The task is to find, among 11 crystals of space group R3, a crystal whose minimum optical phonon frequency is 119 cm⁻¹ within 4 cm⁻¹. The calculations use PBEsol in VASP 6.6.1. They are done one candidate at a time. For each candidate, the mean atomic mass is already known:

```
candidate  mean atomic mass (u)
Co3PdSi4                   49.4
Al3GaO6                    24.7
KHgAs3O6                   50.9
Al2Te3                     87.4
LiHgAs3O6                  48.0
In3BiO6                    64.9
Lu2GaInO6                  63.0
NaHgAs3O6                  49.5
HfZn2GeO6                  47.8
Hf3Ge3N8                   61.8
Si7Ge                      33.7
```

Among crystals of space group R3, a higher mean atomic mass mostly goes with a lower minimum optical phonon frequency. Earlier results show this. It guides which candidate to try next.

1. We start with KHgAs3O6. The result is 51 cm⁻¹.
2. We are below the target. We pick a crystal with a lower mean atomic mass. That is Si7Ge, with 33.7 u, and it gives 118 cm⁻¹.

This is the crystal we were looking for. Its result matches the target, 119 cm⁻¹.